**How the biaxial strain in the (0001) plane must be set to reach the wanted band gap in Sc2P3H3O9 (P6_3/m)**

Task: determine the biaxial strain in the (0001) plane for which the band gap of Sc2P3H3O9 (P6_3/m) equals 6.237 eV to within 0.007 eV, using HSE03 calculations in the unnamed plane-wave code. Before these calculations, the structures were relaxed with PBE. The runs are restricted to 0, +1.2, +2.4 and +3.6 %, and no other settings are available.

Starting at 0 %, the calculation gives 6.379 eV. The first run, at the outermost setting, gave a value that is too high. With that, the search can only move in one direction. Next comes +2.4 %, with a result of 6.283 eV.

A straight line through the two latest results meets the target near +3.6 %, so the next run is at +3.6 %: 6.233 eV. This meets the target: at +3.6 % the value is 6.233 eV, against 6.237 eV, after three runs.

The table below lists every run described above, in the order in which it was carried out.

| strain (%) | band gap (eV) |
|---|---|
| 0 | 6.379 |
| 2.4 | 6.283 |
| 3.6 | 6.233 |